The target is a mean nearest-neighbour distance of 2.0681 Å for ZnSnO3 (R-3), with a tolerance of 0.0006 Å. The setting to be varied is the biaxial strain in the (0001) plane. All runs use PBE in CP2K 2026.2. The choice of setting is limited. A run can be made at 0, +0.5, +1 and +1.5 % only.

The first setting is 0 %. It gives 2.0640 Å.
So far the result is too low. It is known that stretching a crystal usually moves its atoms apart. The search therefore moves to +1 %. The value there is 2.0723 Å.
A straight line through the last two runs reaches the target at about +0.49 %. The nearest available setting is +0.5 %. It gives 2.0683 Å.
This is within the tolerance. No further run is needed.

The table gives every run from the steps above. Rows follow the order of calculation.

| strain (%) | mean nearest-neighbour distance (Å) |
|---|---|
| 0 | 2.0640 |
| 1 | 2.0723 |
| 0.5 | 2.0683 |